Which of the films that contain antimony has the wanted ionisation energy?

Which of 9 films that contain antimony has an ionisation energy of 4.46 eV, within 0.02 eV? I calculate the ionisation energy with PBE+D3(BJ) in SIESTA, one candidate at a time. For the structures themselves I relied on a prior relaxation with PBE.

Earlier calculations give the band gap of each candidate, listed in the table below.

```
candidate,crystal structure,film,band gap (eV)
AlGa2Sb2As(010),Imm2,4.3 Å,1.18
In4SbAs3(11-20),P3m1,4.4 Å,1.76
Sb4Te5Se(010),Cm,4.2 Å,1.51
Ga5Sb2As3(010),Cm,4.2 Å,1.35
Ga4InSb5(11-20),R3m,8.9 Å,0.65
Al4SbAsP2(010),Cm,6.1 Å,0.16
Al2Ga3Sb5(100),I-4m2,8.8 Å,0.69
GaAlSb2(010),Pmc2_1,7.6 Å,0.81
GaIn2Sb2As(010),Cm,9.0 Å,0.89
```

Earlier results for films that contain antimony show that those with a larger band gap mostly have a higher ionisation energy. I use this to guide my choice.

I begin the search with AlGa2Sb2As(010) and obtain an ionisation energy of 4.79 eV.

The result lies above the target. Next I take Ga4InSb5(11-20), with a smaller band gap of 0.65 eV, and obtain 4.45 eV.

This crystal meets the requirement, so no further candidates need to be checked.